Which of 13 crystals that contain tin has a density of 6.4 g/cm³, within 0.2 g/cm³? The density is calculated with PBEsol in VASP 6.6.1, one candidate at a time. Already known for all candidates is the mean atomic mass, listed here:

| candidate | structure | mean atomic mass (u) |
|---|---|---|
| CdSnSe2 | P4/mmm | 97.3 |
| Zn2SnPb2S5 | R3m | 82.4 |
| KBa2Na3Sn2O8 | P1 | 46.8 |
| ZnSnSeS | P3m1 | 73.8 |
| Cd3Au9Sn2Pb | R3 | 170.3 |
| CuAu2Sn3 | R-3c | 135.6 |
| NiPd2Sn | P4/mmm | 97.6 |
| Ge3SnSe4 | Cmmm | 81.6 |
| Mg2CuSn | F-43m | 57.7 |
| SnSb | Pmna | 120.2 |
| SiSnPbC | Pmm2 | 91.5 |
| TiSn3Te4S4 | C2/m | 86.9 |
| SnPb3TeSe2S | Fmmm | 132.2 |

We rely on a trend seen in crystals that contain tin. There, the density is mostly higher when the mean atomic mass is higher. The trend applies only to crystals that contain tin. First comes SnSb. The calculated density is 7.2 g/cm³. Above target. We move to a lower mean atomic mass and calculate CdSnSe2, at 97.3 u. This gives 6.7 g/cm³. The last two results, joined by a straight line, suggest a mean atomic mass of about 83.6 u. Next is Zn2SnPb2S5, whose mean atomic mass of 82.4 u comes nearest. It gives 6.5 g/cm³. This crystal meets the target. No further candidates are needed.